### The biaxial strain in the (0001) plane at which MgSc2C2 (P-6m2) reaches a target mean nearest-neighbour distance

For MgSc2C2 (P-6m2), we search for the biaxial strain in the (0001) plane that gives a mean nearest-neighbour distance of 2.1937 Å within 0.0009 Å. The calculations use PBE in Quantum ESPRESSO. The available settings are -1, -0.5, 0, +0.5 and +1 %, and no others.

The first run, at 0 %, gives 2.1985 Å. The current result is too high. It is known that stretching a crystal usually moves its atoms apart. The search accordingly steps to −1 %, where the value becomes 2.1897 Å.

Drawing a straight line through the last two results, we expect the target at about −0.55 %. The nearest setting, −0.5 %, yields 2.1941 Å. The result meets the target within the tolerance, and the search stops after three runs.